Using VASP at the PBE level, we search for the biaxial strain in the (0001) plane at which the density of Si5GeSnC5 (R3) equals 4.15 g/cm³ within 0.02 g/cm³. Calculations could be carried out only at -2, -1, 0, +1 and +2 %.

The search starts at 0 % and returns 4.21 g/cm³. The current value is too high. As stretching a crystal usually lowers its density, the appropriate next setting is +2 %, for which the calculation returned 4.06 g/cm³. From a linear estimate through the last two points, the target is expected near +0.8 %. We therefore run at +1 %, the closest available setting, and obtain 4.14 g/cm³. This falls within the tolerance, and the search is accordingly concluded.

The table below lists each of the runs discussed, in the order of execution.

<table>
<tr><th>strain (%)</th><th>density (g/cm³)</th></tr>
<tr><td>0</td><td>4.21</td></tr>
<tr><td>2</td><td>4.06</td></tr>
<tr><td>1</td><td>4.14</td></tr>
</table>